We want the pressure at which Sb2Te3 (C2/m) has a lattice parameter c of 9.3951 Å, to within 0.0200 Å. To find it we run LDA in CP2K at several settings. Only 0, 1, 2 and 4 GPa are available as settings for a run.

At 0 GPa the result is 9.7053 Å.

Our last value was too high, and since pressure usually shortens the lattice parameters, we know where to look next. The run at 2 GPa gives 9.3934 Å.

The result lies within the tolerance, and we stop the search at this point.

If we interpolate between the runs, the setting for exactly 9.3951 Å comes out near 1.99 GPa.